Targeting a given linear thermal expansion coefficient at 300 K within crystals of space group Immm

The question is which of 9 crystals of space group Immm has a linear thermal expansion coefficient at 300 K of 11.25 ×10⁻⁶/K, within 0.30 ×10⁻⁶/K. The linear thermal expansion coefficient at 300 K is calculated with PBEsol in VASP 6.6.1, one candidate at a time.

Earlier calculations provide the bulk modulus of all candidates, as summarized below.

```
candidate  bulk modulus (GPa)
Ca2CuO3                123.12
Cu2Pt                  203.44
WSn3O8                 161.74
NbPt2                  275.39
Sr2CuO3                107.72
Ba2CuO3                 93.71
Ca5Se4S                 53.68
Mg5Se4S                 67.69
FeW2B2                 363.62
```

Earlier results for crystals of space group Immm show that those with a higher bulk modulus mostly have a smaller linear thermal expansion coefficient at 300 K, and this guides the choice of candidates.

The first candidate is Ca5Se4S, with a linear thermal expansion coefficient at 300 K of 14.30 ×10⁻⁶/K.

The value is too high, which points to a higher bulk modulus. The next candidate, Ca2CuO3 at 123.12 GPa, gives 12.89 ×10⁻⁶/K.

Following a straight line through the two latest results, the target lies at a bulk modulus near 203.89 GPa, so Cu2Pt (203.44 GPa), the nearest remaining candidate, is tried and gives 11.29 ×10⁻⁶/K.

This crystal meets the target of 11.25 ×10⁻⁶/K, so the search ends after three runs.